The question here is which of 11 crystals that contain gallium has an elastic constant C33 of 83.68 GPa, to within 6.00 GPa. I calculated the elastic constant C33 of the candidates one after another with MACE-MPA-0, using MACE. From earlier calculations, I compiled the formation energy of all candidates, as listed below.

| candidate | structure | formation energy (eV/atom) |
|---|---|---|
| LaGa2BiO6 | P-3m1 | −2.191 |
| GaIn6P7 | R3m | −0.243 |
| Ga4InN5 | I-4 | −0.397 |
| Ga4C3 | R-3m | 0.535 |
| GaAuGeTe4 | I-4 | −0.186 |
| Al4GaSb2As3 | R3m | −0.299 |
| Zn4AlGaO7 | P6_3/mmc | −1.933 |
| Ga2In2Sb3As | R3m | −0.159 |
| Ti2GaCu | I4/mmm | −0.296 |
| Ga5SbAs4 | R3m | −0.292 |
| GaAlSb2 | P3m1 | −0.171 |

For crystals that contain gallium, previous results indicate that the elastic constant C33 is mostly lower when the formation energy is higher. This guided my selection.

The first candidate was GaAlSb2, for which I obtained an elastic constant C33 of 99.04 GPa. The result lies above the target, which calls for a higher formation energy. I took Ga2In2Sb3As, at −0.159 eV/atom, and its calculation gave 85.07 GPa. The crystal thus meets the criterion, and the search was complete after two runs.